# Finding a crystal with a target volume per atom among crystals that contain gallium

This search targets a volume per atom of 27.46 Å³ (within 0.60 Å³) among 9 crystals that contain gallium. I calculate candidates one by one with MS2 in VASP.

Each candidate's mean atomic mass is known in advance, as listed in the following table.

| candidate | structure | mean atomic mass (u) |
|---|---|---|
| GaN | wurtzite | 41.9 |
| AlGa5P2N4 | Cm | 41.1 |
| AlGaO3 | cubic perovskite | 28.9 |
| ScGaO3 | R3c | 32.5 |
| Al3Ga2Sb4As | Imm2 | 78.2 |
| GaInAs2 | P-4m2 | 83.6 |
| AlGa2Sb2As | Imm2 | 80.8 |
| MnGaSe2Cl | P2/m | 63.6 |
| MnGaSe2Br | P2/m | 72.5 |

In earlier results for crystals that contain gallium, candidates with a higher mean atomic mass mostly showed a larger volume per atom. I choose the next candidate accordingly.

ScGaO3 is calculated first and gives 10.69 Å³. Since the value is too low, the next candidate should have a higher mean atomic mass. I take Al3Ga2Sb4As (78.2 u), which yields 27.68 Å³. The value agrees with 27.46 Å³ within the tolerance, so this crystal is the answer to the search.